### Search among crystals that contain magnesium for a given band gap

Target: a band gap of 0.8 eV within 0.1 eV, among 12 crystals that contain magnesium. Each candidate is calculated in turn with r2SCAN+rVV10 in VASP. Crystal structures relaxed with PBEsol before these calculations. Known mean atomic mass of each candidate:

| candidate | structure | mean atomic mass (u) |
|---|---|---|
| RbMg4ScAs4 | P2/m | 52.7 |
| MgAlGa3CdO8 | R3m | 35.8 |
| CaMg2SbAs | P3m1 | 57.1 |
| LiMgN | P4_2/mmc | 15.1 |
| CeMg2 | cubic Laves | 62.9 |
| MgAg | R-3m | 66.1 |
| Mg4Te2SeS | Pmm2 | 57.9 |
| LaLuMgS4 | I4mm | 66.6 |
| Mg4SiGeO8 | P3m1 | 23.3 |
| MgTi | WC type | 36.1 |
| Mg2TiGeO6 | R3 | 26.5 |
| MgZn2CdO4 | R3m | 41.4 |

For crystals that contain magnesium, earlier results link a higher mean atomic mass mostly to a smaller band gap. The choice of candidates follows this.

The first candidate, CeMg2, gives 0.0 eV.

Below the target, so a lower mean atomic mass is tried next. RbMg4ScAs4, at 52.7 u, gives 0.7 eV.

This crystal is the one looked for, and the search ends here.